We sought the strain along [010] under uniaxial stress at which the Fermi velocity of Ga (Cmce) reaches 8.23 ×10⁵ m/s, within 0.02 ×10⁵ m/s, using r2SCAN calculations in GPAW. Prior to these calculations, the geometries were optimised with PBEsol. Runs are available at -2.4, -1.6, -0.8 and 0 % and at no other settings.

The first run, at −0.8 %, gives 8.05 ×10⁵ m/s. The value is too low. A further run at −1.6 % was needed to determine the direction of the trend, and gives 7.86 ×10⁵ m/s.

A linear estimate based on the last two points places the target near −0.04 %. We therefore ran at 0 %, the closest setting available, and obtained 8.22 ×10⁵ m/s. This meets the target of 8.23 ×10⁵ m/s: at 0 %, the value is 8.22 ×10⁵ m/s. In total, three runs were required.